Finding the strain along [0001] under uniaxial stress that gives WMoN2 (P-3m1) a chosen mean nearest-neighbour distance

Our task is to find the strain along [0001] under uniaxial stress for which the mean nearest-neighbour distance of WMoN2 (P-3m1) comes to 2.2028 Å, allowing a deviation of 0.0020 Å. The calculations are done with PET-OMat-S in UPET. The available settings are -1.5, 0, +1.5 and +3 %. Any answer therefore has to be one of these values.

To start, we try 0 %, which gives 2.1875 Å. The result so far is too low. Since stretching a crystal usually moves its atoms apart, the next setting should lie on the side that corrects this, so we ran +3 %, which gave 2.2075 Å. The results at 0 % and +3 % bracket the target. A run at +1.5 %, between the two, gives 2.1977 Å. No available setting gives a result within the tolerance. The neighbouring settings +1.5 % and +3 % bracket the target of 2.2028 Å, yet both miss it. Of the two, +3 % comes closest, at 2.2075 Å. Interpolating linearly between them, we would expect the target near +2.3 %.